## Search among germanium-doped crystals for a given substitution energy

This search covers 9 germanium-doped crystals. It seeks a substitution energy of 4.68 eV (tolerance 0.09 eV) and calculates it with PET-OMat-S in UPET for one candidate at a time. The distance to the site's neighbours of each candidate, known from earlier calculations:

```
candidate    crystal structure                      defect  mean distance to neighbours (Å)
Al2In6AsN7                  Cm  Ge-doped, cell of 32 atoms                             1.94
GaIn3P4                    R3m  Ge-doped, cell of 32 atoms                             2.48
Si3N4                     P31c  Ge-doped, cell of 28 atoms                             1.84
MnAl                    P4/mmm  Ge-doped, cell of 32 atoms                             2.66
Al2GaSb2As                Imm2  Ge-doped, cell of 30 atoms                             2.65
Be2Al3GaO8                  Pm  Ge-doped, cell of 42 atoms                             1.79
Ti3Ta3Al2C4               P3m1  Ge-doped, cell of 48 atoms                             2.98
Ti3PbO7                 P2_1/m  Ge-doped, cell of 44 atoms                             2.33
GaAlAs2                   P3m1  Ge-doped, cell of 36 atoms                             2.51
```

Among germanium-doped crystals, a larger distance to the site's neighbours has mostly gone with a lower substitution energy in earlier results, and the choice follows this.

For Ge-doped GaIn3P4, the first candidate, the result is 1.02 eV. Below the target. A smaller distance to the site's neighbours is tried with Ge-doped Be2Al3GaO8 (1.79 Å), which gives 4.68 eV. This is the crystal that was sought, and the search ends.